In this exercise, the minimum direct gap of 15 crystals that contain aluminium is calculated candidate by candidate with PBEsol in VASP 6.6.1, until one is found at 0.4 eV within 0.1 eV.

We begin from the values of mean nearest-neighbour distance found in earlier calculations, which are given for each candidate in the table.

```
candidate     structure  mean nearest-neighbour distance (Å)
Mg2TaAlO6         Fm-3m                                 2.02
Al3Ga2As2P3          Cm                                 2.38
Sc3Al5N8             Cm                                 1.92
AlCl3              R-3c                                 2.33
Al2Ga3InP6           Cm                                 2.37
MgAlGa3CdSe8        R3m                                 2.57
Al5GaN6           P-6m2                                 1.91
AlGaO3             R-3c                                 1.84
Al4Sb3As           Amm2                                 2.57
Sc2Al2InN5         Immm                                 2.12
Al4GaP4N           Imm2                                 2.19
Al3Ga2P5            R3m                                 2.36
TiMnAlPt          F-43m                                 2.59
Al3InAs2P2           C2                                 2.41
Al2CS             I-42d                                 2.06
```

The choice is guided by a tendency seen in earlier results for crystals that contain aluminium: a larger mean nearest-neighbour distance mostly goes with a smaller minimum direct gap.

1. Starting with Al3Ga2P5, we obtain 1.9 eV.
2. This is too high, so a crystal with a larger mean nearest-neighbour distance is taken next: TiMnAlPt, with a mean nearest-neighbour distance of 2.59 Å. It gives 0.2 eV.
3. The result falls short of the target. We therefore turn to Al4Sb3As, whose mean nearest-neighbour distance is smaller at 2.57 Å, and obtain 0.4 eV.

This meets the requirement, and the search is complete after three runs.